Calculations with PBEsol in Quantum ESPRESSO show at which pressure the volume per atom of LaFeO3 (R-3c) comes to 10.512 Å³, within 0.030 Å³. We can compute results at 0, 4, 8 and 12 GPa, and at no other setting.

We start at 0 GPa. The result is 11.194 Å³. The value so far is too high. It is known that pressure lowers the volume per atom. The next run therefore used 8 GPa and gave 10.717 Å³.

A straight line through the last two runs reaches the target at about 11.4 GPa. The nearest available setting is 12 GPa. It gives 10.532 Å³. This is within the tolerance, and the search ends.